Among 11 crystals that contain indium I want to find one with a transverse speed of sound of 2.84 km/s, within 0.09 km/s. The transverse speed of sound is computed with PET-OMat-S in UPET 0.3.1 for one candidate after another. The table below lists the volume per atom of every candidate, taken from earlier calculations.

```
candidate     structure  volume per atom (Å³)
In2AuSb3             Cc                  34.3
Al4GaIn7N12        P3m1                  13.8
GaIn2SbAs2        I-4m2                  29.8
AlIn3BiAs3          R3m                  30.4
GaIn4SbAs4         Imm2                  29.7
Li2GaInO4          C2/m                  10.3
YSc3In4N8          P3m1                  15.7
Al2Ga3InN6         P31m                  12.0
YIn3         Cu3Au type                  25.3
Al2In3BN6          P31m                  12.3
AlIn4N5            C2/m                  12.2
```

Within crystals that contain indium, earlier results point to a trend: the volume per atom and the transverse speed of sound mostly move in opposite directions. I choose the next candidate with this in mind.

The first candidate is GaIn2SbAs2. It gives 2.09 km/s.

The result is too low. The next candidate should have a smaller volume per atom, so I take GaIn4SbAs4, with 29.7 Å³, and obtain 2.20 km/s.

Since the value lies below the target, I choose a crystal with a smaller volume per atom. This is YIn3 (25.3 Å³), which gives 1.59 km/s.

The rule of thumb does not hold for YIn3, whose result moved away from the target. Evidently the volume per atom is not everything. The search goes on. Since the value lies below the target, I choose a crystal with a smaller volume per atom. This is YSc3In4N8 (15.7 Å³), which gives 2.83 km/s.

The result lies within the tolerance of the target, which makes this the crystal I wanted.